Calculations with r2SCAN in the unnamed code are used to find the strain along [001] under uniaxial stress at which the uniaxial stress of Si5C (I-4m2) comes to 1.718 GPa, within 0.300 GPa. Calculations can be run only at the settings -2, -1, +1 and +2 %, so the answer has to be taken from among these values.

The search starts at -2 %, with a result of -3.468 GPa.

It is known that more stretching needs more tensile stress. As the value obtained so far is too low, the search moves to -1 %, and the result there is -1.803 GPa.

Drawing a straight line through the two latest points puts the target at roughly +1.1 %. At +1 %, the nearest available setting, the result is 1.688 GPa.

This meets the target of 1.718 GPa within the tolerance, and no further runs are needed.